### Finding the right share of Si replaced by Sn for the formation energy of Si3Ge3N8 (Pm)

For Si3Ge3N8 (Pm), we want a formation energy of -0.1732 eV/atom (within 0.0500 eV/atom) and ask which share of Si replaced by Sn gives it. Calculations with PBEsol+D3 in SIESTA were used to find out. The runs were limited to 0, 33.3, 66.7 and 100 %, so no other settings were available to us.

We started at 100 % and got -0.0301 eV/atom. The value from the first run, at the extreme setting, was too high. With only one direction left to go, we moved on to 33.3 %. This run gave -0.5326 eV/atom.

From a straight line through the last two runs we expect the target at about 81 %. The nearest setting is 66.7 %, giving -0.2796 eV/atom. We could not find a setting that hits -0.1732 eV/atom within the tolerance. It sits between the results of the neighbouring settings 66.7 % and 100 %. Of these, 66.7 % comes closest with -0.2796 eV/atom. Drawing a straight line between them suggests the target would be reached at about 81 %.